Which pressure gives ZrSnPb2O6 (Fm-3m) a density of 9.05 g/cm³, within 0.02 g/cm³? Runs with PBEsol in GPAW settle this. We may carry out runs at 0, 2.5, 5 and 7.5 GPa and at no intermediate or additional settings.

The first run, at 0 GPa, gives 8.69 g/cm³.
The current result is too low. Given that pressure raises the density, 5 GPa is the sensible next choice, and it yields 8.94 g/cm³.
Linearly, the target would lie at about 7.2 GPa. The closest setting available is 7.5 GPa. It gives 9.05 g/cm³.
This falls within the tolerance, which ends the search.